# Sb2Te3 (single layer): the biaxial strain in its plane needed for a target mean nearest-neighbour distance

Calculations with PET-MAD-S 1.6+D3(BJ) in UPET 0.3.1 determine at which biaxial strain in its plane the mean nearest-neighbour distance of Sb2Te3 (single layer) reaches 3.0812 Å, to within 0.0030 Å. No setting other than 0, +1.5, +3 and +6 % can be run.

The first run, at 0 %, gives 3.0215 Å.

It is known that stretching a crystal usually moves its atoms apart. The value so far is too low, so the search continues with +1.5 %, which yields 3.0361 Å.

The linear estimate from the last two runs is about +6.1 %. The closest setting available is +6 %, which gives 3.0805 Å.

This is within the tolerance, so the search ends.